### Finding the strain along [0001] under uniaxial stress that gives Sr3ReH7 (P6_3/mmc) a set effective electron mass

The effective electron mass of Sr3ReH7 (P6_3/mmc) depends on the strain along [0001] under uniaxial stress. We look for the setting that gives 0.971 mₑ, within 0.004 mₑ. Each run uses PBEsol in GPAW. The runs exist for -3, -1.5, 0, +1.5 and +3 %, and for no other settings.

The search starts at 0 %, with a result of 0.947 mₑ. Too low. To find the direction we need a second point. At +3 % the result is 0.996 mₑ. We draw a straight line through the last two results. It hits the target near +1.5 %. We run at +1.5 %, the closest setting, and get 0.968 mₑ. This meets the target of 0.971 mₑ. The search ends.